Among 9 crystals of three elements, a minimum direct gap of 1.43 eV (tolerance 0.10 eV) is sought. Each candidate is calculated in turn with PBE+D3 using GPAW. Before these calculations, all structures were relaxed with PBE.

The following table gives the known mean atomic mass of every candidate.

```json
[
  {"candidate": "AlGaO3", "structure": "R-3", "mean atomic mass (u)": 28.9},
  {"candidate": "AlGaO3", "structure": "C2/m", "mean atomic mass (u)": 28.9},
  {"candidate": "Al5GaN6", "structure": "P31m", "mean atomic mass (u)": 24.1},
  {"candidate": "ZnCdTe2", "structure": "P3m1", "mean atomic mass (u)": 108.2},
  {"candidate": "CaCdF4", "structure": "Pmmn", "mean atomic mass (u)": 38.1},
  {"candidate": "CuAgCl2", "structure": "P3m1", "mean atomic mass (u)": 60.6},
  {"candidate": "AlB3N4", "structure": "P3m1", "mean atomic mass (u)": 14.4},
  {"candidate": "AlInAs2", "structure": "P-4m2", "mean atomic mass (u)": 72.9},
  {"candidate": "Al2AsP", "structure": "Pm", "mean atomic mass (u)": 40.0}
]
```

Trend from earlier results, limited to crystals of three elements: higher mean atomic mass, mostly smaller minimum direct gap. Candidates are picked accordingly.

The search starts with ZnCdTe2, which gives 0.65 eV.

The value is below the target, so AlInAs2 comes next. Its mean atomic mass, 72.9 u, is lower, and its result is 0.50 eV.

With AlInAs2, the result went the wrong way, so the mean atomic mass is not all that counts. The search goes on from here. To bring the value up, CuAgCl2 is taken next, with a lower mean atomic mass of 60.6 u. It gives 0.32 eV.

The result for CuAgCl2 lies further from the target, although the mean atomic mass suggested otherwise. The search continues with this in mind. To bring the value up, Al2AsP is taken next, with a lower mean atomic mass of 40.0 u. It gives 1.41 eV.

Al2AsP gives 1.41 eV, which meets the target of 1.43 eV. The search took four runs.